At which strain along [001] under uniaxial stress does the band gap of GaAlAs2 (P-4m2) reach 1.75 eV, within 0.01 eV? Calculations with G0W0@PBE in VASP answer this. We use crystal structures that PBEsol relaxed beforehand. The available runs use -3.6, -2.4, -1.2 and 0 %, and nothing lies in between.

A first run at 0 % returns 1.78 eV.

The search starts at the end of the available range, but the value there is too high. As a result, every remaining candidate lies on one side, and -2.4 % comes next. It yields 1.70 eV.

A linear estimate gives about -0.9 %. Since -1.2 % is the nearest available setting, we run it and get 1.75 eV.

That is close enough to the target of 1.75 eV, and the search ends here.